Goal: an effective electron mass of 0.22 mₑ ± 0.01 mₑ among 14 crystals that contain cadmium. Candidates are calculated one by one (PBE, VASP).

Each candidate's band gap, taken from earlier calculations, is listed below.

| candidate | structure | band gap (eV) |
|---|---|---|
| MgCd2HgTe4 | Amm2 | 0.342 |
| Mg2ZnCd3O6 | Cm | 0.723 |
| Mg2ZnCdO4 | Imm2 | 0.657 |
| Cd6Te5S | Cm | 0.434 |
| Cs2CdPbBr2Cl4 | P4/mmm | 1.869 |
| Mg2Cd2HgS5 | P3m1 | 0.695 |
| ScInCdSe4 | P222 | 1.077 |
| Zn2Cd3S5 | R3m | 1.178 |
| Mg3Cd3Se5S | P31m | 1.332 |
| Sc4ZnCdO8 | F-43m | 2.943 |
| Sc2Zn2CdO6 | R3m | 1.283 |
| Mg2Cd2HgTe5 | P3m1 | 0.316 |
| Zn3CdS4 | R3m | 1.460 |
| Cd12TeSe9S2 | Cm | 0.594 |

In earlier results for crystals that contain cadmium, band gaps and effective electron masses mostly rise together, a larger band gap going with a larger effective electron mass. This guides the choice. The first run, for Sc4ZnCdO8, gives 0.38 mₑ. To come down, the search turns to a smaller band gap: Cs2CdPbBr2Cl4 (band gap 1.869 eV) yields 0.36 mₑ. Too high. Next is ScInCdSe4, whose band gap is smaller (1.077 eV). Result: 0.27 mₑ. A straight line through the last two results puts the target at a band gap of about 0.637 eV. Nearest among those left is Mg2ZnCdO4 (0.657 eV), which gives 0.22 mₑ. This matches 0.22 mₑ within the tolerance, so this crystal is the one looked for.